Using MACE-MPA-0 in MACE 0.3.16, I calculate the volume per atom of 12 crystals that contain copper one by one until one comes to 9.858 Å³, within 0.200 Å³. I list the known mean atomic mass for each candidate here.

| candidate | structure | mean atomic mass (u) |
|---|---|---|
| Cu2Sb | P4/nmm | 83.0 |
| Ni2CuSn | Pmm2 | 74.9 |
| Y2AlCu3O6 | C2/m | 41.0 |
| LiCuO2 | P3m1 | 25.6 |
| MgHfCu2O4 | P-3m1 | 49.2 |
| CoNi2Cu2 | I4/mmm | 60.7 |
| Mn3Cu3Sn2 | P-3m1 | 74.1 |
| Mg2Cu3O5 | R3m | 31.9 |
| Cu4SiGeO8 | I-4 | 34.5 |
| Ti2NiCu3W2 | I4mm | 89.1 |
| AlCuRh | Pmmm | 64.5 |
| CuAuHgI4 | P222 | 138.4 |

I choose the candidates using a trend from earlier results: among crystals that contain copper, the volume per atom is mostly larger where the mean atomic mass is higher.

I start with AlCuRh. The calculation gives 16.163 Å³. This is too high, so I take a crystal with a lower mean atomic mass next: Cu4SiGeO8, whose mean atomic mass is 34.5 u. It gives 11.967 Å³. Too high. The next candidate should have a lower mean atomic mass, so I pick LiCuO2 (25.6 u), which gives 9.867 Å³. This is the crystal I was after, which ends the search.